Which of 13 point defects in crystals that contain molybdenum has a maximum gap near the Fermi level of 0.270 eV, within 0.020 eV? We calculate the maximum gap near the Fermi level for one candidate at a time, with PBE+D3(BJ) in VASP 6.6.1. Earlier calculations give the change in volume per atom of each candidate. The table below lists them.

| candidate | crystal structure | defect | change in volume (%) |
|---|---|---|---|
| WMoSe2S2 | P3m1 | I-doped, cell of 24 atoms | 1.72 |
| WMoSeS3 | Pm | P-doped, cell of 24 atoms | −1.65 |
| WMoS4 | P-6m2 | Re-doped, −1% biaxial strain in the (0001) plane, cell of 24 atoms | −0.41 |
| MoSe2 | P6_3/mmc | S-doped, cell of 24 atoms | −0.73 |
| W2Mo2Se3S5 | P3m1 | 11.1% Sb | 0.67 |
| W3MoTe2Se6 | Pmm2 | I-doped, cell of 24 atoms | −0.43 |
| WMoO4 | P-6m2 | 25% Cl | 11.93 |
| WMoTeSe3 | P3m1 | S-doped, cell of 24 atoms | −0.69 |
| WMo3TeSe7 | Cm | S-doped, cell of 24 atoms | −0.73 |
| Mo2Se3S | P3m1 | Bi-doped, cell of 24 atoms | 4.50 |
| W3MoSe8 | Pmm2 | As-doped, cell of 24 atoms | −0.84 |
| MoS2 | P6_3/mmc | I-doped, cell of 24 atoms | 3.19 |
| Mo2TeSe3 | P3m1 | W-doped, cell of 24 atoms | 0.13 |

Earlier results hold a useful hint for point defects in crystals that contain molybdenum. Those with a larger change in volume per atom tend to have a smaller maximum gap near the Fermi level. So the change in volume per atom guides the search. Our first choice is S-doped MoSe2. The calculated maximum gap near the Fermi level is 0.724 eV. The result is too high. A crystal with a larger change in volume per atom should help. We choose WMoO4 with 25% Cl, at 11.93 %, and get 0.257 eV. This crystal meets the target of 0.270 eV. The search ends after two runs.